### Si4GeC3 (P6_3mc): adjusting strain along [0001] under uniaxial stress to reach a prescribed density

The aim is to find the strain along [0001] under uniaxial stress at which the density of Si4GeC3 (P6_3mc) reaches 3.62 g/cm³, within 0.01 g/cm³. This is determined by a series of PET-OMat-S calculations in UPET. Within this study, a crystal can be evaluated at -4.5, -3, -1.5 and 0 % only.

The search begins at 0 %, where the result is 3.58 g/cm³. The result up to this point is too low. Given that stretching a crystal usually lowers its density, the setting -1.5 % is examined next. It gives 3.62 g/cm³. This is within the tolerance around the target, and no further runs are needed. The search required two runs in total.